Which of these 11 crystals that contain strontium has an elastic constant C44 of 56 GPa, to within 2 GPa? We work through them one at a time with PET-OMat-S in UPET 0.3.1. Earlier calculations give the mean nearest-neighbour distance for each candidate, as listed below.

```
candidate	structure	mean nearest-neighbour distance (Å)
Sr2CoWS6	Fm-3m	2.5452
SrVAs2	I4/mmm	2.7495
Sr2SbCl	P3m1	3.0790
SrTe	rock salt	3.3630
SrTaSeO2	P4/mmm	2.3353
Sr2MnOsO6	P4/mmm	2.1237
SrRu2PbO6	Fm-3m	2.1553
BaSrMgReO6	F-43m	2.1423
SrHg	CsCl type	3.4750
SrPd2	cubic Laves	2.9672
Sr2ZrNbO6	P4/mmm	2.2260
```

To pick candidates we lean on earlier results for crystals that contain strontium: those with a larger mean nearest-neighbour distance mostly have a lower elastic constant C44. First up is SrTe, with a result of 15 GPa. That is too low, so next we take a crystal with a smaller mean nearest-neighbour distance: Sr2CoWS6, whose mean nearest-neighbour distance is 2.5452 Å. It gives 21 GPa. To bring the value up we choose a smaller mean nearest-neighbour distance: Sr2MnOsO6 has 2.1237 Å and gives 71 GPa. Fitting a straight line to the last two results gives an estimated mean nearest-neighbour distance of 2.2502 Å. Sr2ZrNbO6, at 2.2260 Å, is the best match left. It yields 55 GPa. That is close enough to 56 GPa, and this crystal is the one we were after.